The volume per atom of BaYFeCuO5 (P4mm) is to be brought to 13.04 Å³ (tolerance 0.01 Å³) by varying the biaxial strain in the (001) plane. Each run uses PBE in Quantum ESPRESSO. Runs can be set up at -1.5, -1, -0.5 and 0 %. Intermediate settings are not possible.

Starting at 0 %, the result is 13.17 Å³.

Current value: too high. Since stretching a crystal usually gives it more volume, the next setting is -0.5 %. Result: 13.12 Å³.

From a linear estimate through the last two points, the target lies at about -1.30 %. The nearest setting available is -1.5 %, which gives 13.04 Å³.

That meets the target 13.04 Å³ within tolerance. Search stopped after three runs.

All runs described above are listed below in the order they were made.

```
strain (%)	volume per atom (Å³)
0	13.17
-0.5	13.12
-1.5	13.04
```